### Locating a wanted minimum direct gap among films that contain silicon

Among 14 films that contain silicon, one with a minimum direct gap of 0.616 eV within 0.100 eV is the goal. We compute the minimum direct gap candidate by candidate with PBE in the unnamed plane-wave code.

Previous calculations fix the mean nearest-neighbour distance of every candidate. The table below gathers these results.

| candidate | crystal structure | film | mean nearest-neighbour distance (Å) |
|---|---|---|---|
| Mg2ZnSi3N6(010) | Cm | 4.6 Å | 1.765 |
| Mg4SiGe(101) | P4/mmm | 14.5 Å | 2.733 |
| MgSiP2(110) | I-42d | 8.1 Å | 2.293 |
| SiO2(10-10) | P3_121 | 11.6 Å | 1.591 |
| Si3GeSnC3(11-20) | P3m1 | 6.8 Å | 1.951 |
| ZnSiN2(11-20) | P3m1 | 13.8 Å | 1.777 |
| SnSiO4(100) | P-42_1m | 4.5 Å | 1.700 |
| SnGeSiC(11-20) | R3m | 7.5 Å | 2.061 |
| LiSiNO(100) | Pca2_1 | 5.2 Å | 1.690 |
| Si2SO3(100) | – | 8 Å, S at the surface | 1.829 |
| SiGeO4(100) | Cmmm | 15.3 Å | 1.795 |
| Y2Si2O7(110) | C2/m | 10.8 Å | 1.748 |
| Cd2SiO4(010) | Pbam | 9.7 Å | 1.925 |
| Si2GeSnC2(11-20) | P3m1 | 7.1 Å | 1.982 |

The choice follows a trend from earlier results for films that contain silicon: those with a larger mean nearest-neighbour distance mostly have a smaller minimum direct gap.

1. The first candidate is SnGeSiC(11-20), and its minimum direct gap is 0.291 eV.
2. Too low, so we pick a crystal with a smaller mean nearest-neighbour distance. The choice is Si2GeSnC2(11-20), at 1.982 Å, which gives 0.148 eV.
3. For Si2GeSnC2(11-20), the value moves the wrong way despite its mean nearest-neighbour distance, which shows the limits of the rule of thumb. The search continues. Since the value is too low, the search moves to Si2SO3(100), whose mean nearest-neighbour distance is smaller at 1.829 Å. Its result is 1.394 eV.
4. A linear estimate calls for a mean nearest-neighbour distance of about 1.925 Å. The nearest candidate still untried is Cd2SiO4(010), at 1.925 Å, and its result is 0.634 eV.

With this result, the search has found the crystal it looks for.